Pressure needed for the target mean nearest-neighbour distance of YbPd2Pb2 (I4/mmm)

Using r2SCAN in VASP, we search for the pressure at which the mean nearest-neighbour distance of YbPd2Pb2 (I4/mmm) equals 2.8164 Å within 0.0020 Å. At present, runs can be done only at 0, 1.5, 3 and 4.5 GPa.

At 3 GPa, the first run gives 2.8303 Å. So far the result is too high, and pressure usually brings the atoms closer together. The search therefore moves to 4.5 GPa, giving 2.8158 Å. This is within tolerance of the target, so the search ends.